Which share of Ag replaced by Hg brings the maximum gap near the Fermi level of GaAgO2 (R-3m) to 0.534 eV, give or take 0.040 eV? Runs with r2SCAN in the unnamed plane-wave code settle it. The available runs cover 0, 7.69, 14.29 and 25 % and nothing in between.

The first run, at 7.69 %, gives 0.773 eV.

That is too high, and a single run does not show which way to go, so a second run follows at 25 %. It gives 0.337 eV.

Treating the change between the last two runs as linear, we expect the target near 17.2 %. The run at 14.29 %, the nearest available, gives 0.513 eV.

With the target reached within the tolerance, no further runs are needed. In total the search took three runs.

For reference, the runs appear below in the sequence in which they were made.

| share replaced (%) | max. gap near the Fermi level (eV) |
|---|---|
| 7.69 | 0.773 |
| 25 | 0.337 |
| 14.29 | 0.513 |